At which biaxial strain in the (001) plane does the band gap of Mg2SiO4 (spinel) reach 7.13 eV, within 0.02 eV? Calculations with HSE06@PBE in GPAW 26.7.0 are used to find it. Before these calculations, all structures were relaxed with PBEsol. No settings other than -1.6, -0.8, 0, +0.8 and +1.6 % can be run.

At 0 %, the result is 6.95 eV. Too low. To find the direction, a second run follows at -1.6 %, giving 7.14 eV. This matches the target within tolerance. Two runs in total. An interpolation between the runs gives about -1.516 % for exactly 7.13 eV.